Matching a required elastic constant C44 within crystals that contain niobium

Using PET-OMat-S in UPET, we calculate the elastic constant C44 of 14 crystals that contain niobium in sequence until one reaches 147 GPa within 7 GPa.

The candidates and their formation energy, as obtained in earlier calculations, are:

```
candidate	structure	formation energy (eV/atom)
NbSiAs	P4/nmm	-0.59
NbCu	NiAs type	0.58
NbCr4C5	R-3m	0.04
NbCu	WC type	0.25
NbCrW2P2	P4mm	-0.26
TaNbSiC	R3m	-0.41
Nb8Ru	I4/mmm	-0.11
Zr2NbMo3N6	P3m1	-0.84
Ta3NbCo8	P3m1	-0.20
NbMnB	P-62m	-0.57
ZrTiNbN3	P3m1	-1.49
HfNbN2	P-6	-1.36
NbMo3N4	P-6m2	-0.63
HfNb2C	P6_3/mmc	-0.31
```

For crystals that contain niobium, a lower elastic constant C44 has mostly been found together with a higher formation energy, and the selection relies on this.

Starting with HfNb2C, we obtain an elastic constant C44 of 23 GPa.

This is too low, so a crystal with a lower formation energy follows: HfNbN2, with −1.36 eV/atom. It gives 150 GPa.

This crystal meets the target of 147 GPa within the tolerance, so the search stops here.